We look for a Young's modulus of 145.5 GPa, within 3.0 GPa, among 8 crystals that contain indium. Each candidate gets its own MACE-MPA-0+D3(BJ) calculation in MACE. We start from earlier calculations of the mean nearest-neighbour distance. The table gives it for every candidate.

| candidate | structure | mean nearest-neighbour distance (Å) |
|---|---|---|
| AlIn7N8 | Cm | 2.0778 |
| Ga3InS4 | Cm | 2.3710 |
| LiInS2 | R-3m | 2.6243 |
| InBi2SbTe6 | Pm | 3.0184 |
| In2TeSe | Pmn2_1 | 2.7081 |
| In6SbAs2P3 | Cm | 2.5907 |
| Ga3InTe2SeS | Cm | 2.5263 |
| Al5Ga2InTe3Se5 | Pm | 2.5055 |

For crystals that contain indium, mean nearest-neighbour distance and Young's modulus mostly move in opposite directions in earlier results. A larger mean nearest-neighbour distance thus points to a lower Young's modulus. This rule is limited to crystals that contain indium.

The search begins with Al5Ga2InTe3Se5. The result is 41.0 GPa. Below target. We move to a smaller mean nearest-neighbour distance and calculate AlIn7N8, at 2.0778 Å. This gives 147.6 GPa. This is within the tolerance. The search is complete.